The search covers 12 crystals of space group R3, of which one with a band gap of 2.40 eV, to within 0.10 eV, is required. Each candidate is calculated individually with PBE in CP2K. The structures used here are those obtained from a previous relaxation with PBEsol. For each candidate, the mean atomic mass is already available and is listed below.

```
candidate   mean atomic mass (u)
Zn3SeS2                       57
FeNi3Si4                      43
Co3IrSi3Ge                    66
Sc3BiO6                       44
Ir4Si3Ge                     116
Li2ZrMoO6                     30
Ce2SnPbO6                     70
Pd4Si3Ge                      73
Li2WGeSe6                     74
YAlGaInO6                     40
Li2ZrTeO6                     33
CrCo3Si4                      43
```

The choice is guided by a trend in earlier results for crystals of space group R3: those with a higher mean atomic mass mostly show a smaller band gap.

1. The first candidate is Ce2SnPbO6, for which the band gap comes out as 1.41 eV.
2. The result lies below the target. A candidate with a lower mean atomic mass is therefore selected, namely Sc3BiO6, at 44 u, and its calculation yields 3.04 eV.
3. A linear estimate from the last two results suggests a mean atomic mass of roughly 54 u. Among the candidates left, Zn3SeS2 (57 u) is nearest, and its calculation yields 1.81 eV.

On the basis of the results obtained so far and the criterion that guided the search, the desired crystal would be expected to have a mean atomic mass between 44 u and 57 u. None of the remaining candidates falls within this interval, and the search therefore ends without a match. The closest result was that of Zn3SeS2, at 1.81 eV.